Below, the strain along [1-100] under uniaxial stress is varied for InGe2SbTe5 (P3m1) until its transverse strain lies within 0.06 % of 0.27 %. The calculations were done in the unnamed code with r2SCAN+rVV10. Results can be looked up for the settings -1.6, -0.8, +0.8 and +1.6 %, but not for any intermediate setting.

The first run, at −1.6 %, gives 0.59 %.

The value so far is too high. Since a crystal that is stretched in one direction usually shrinks across it, the next run moves to +0.8 %, which gives −0.28 %.

A linear estimate from the last two runs puts the target near −0.72 %. We use the closest available setting, −0.8 %, and get 0.30 %.

This meets the target within the tolerance. In total the search took three runs.

For reference, all of these runs are collected in the following table, in the order they were carried out.

| strain (%) | transverse strain (%) |
|---|---|
| −1.6 | 0.59 |
| 0.8 | −0.28 |
| −0.8 | 0.30 |